Screening crystals that contain lithium for a specified band gap

Out of 11 crystals that contain lithium, I looked for one with a band gap of 2.5 eV, within 0.1 eV. Each candidate was calculated in turn using PBEsol in VASP.

The mean atomic mass of each candidate is already known and is listed in the table below.

| candidate | structure | mean atomic mass (u) |
|---|---|---|
| LiInS | C2/m | 51 |
| Li6Br3N | Fm-3m | 30 |
| LiNbN2 | R-3m | 32 |
| LiScNbBiO6 | Pm | 45 |
| Li3BiS3 | R3c | 47 |
| LiVPO5 | C2/m | 21 |
| NaLiO | half-Heusler | 15 |
| Li2CdCo6Si3 | Cmmm | 47 |
| LiHg2Bi | Heusler | 154 |
| NaLiZn3Te4 | P-43m | 82 |
| LiTlNiF4 | I4mm | 49 |

Among crystals that contain lithium, previous results show that the band gap is mostly smaller where the mean atomic mass is higher, so the choice was guided by the mean atomic mass.

For the first candidate, LiScNbBiO6, the band gap is 2.9 eV. Since the result is too high, I moved to LiTlNiF4, whose mean atomic mass is higher at 49 u, and this gives 0.6 eV. As this is too low, a crystal with a lower mean atomic mass was needed, and Li3BiS3, at 47 u, gives 2.5 eV. This is within the tolerance, so this crystal is the one that was being looked for.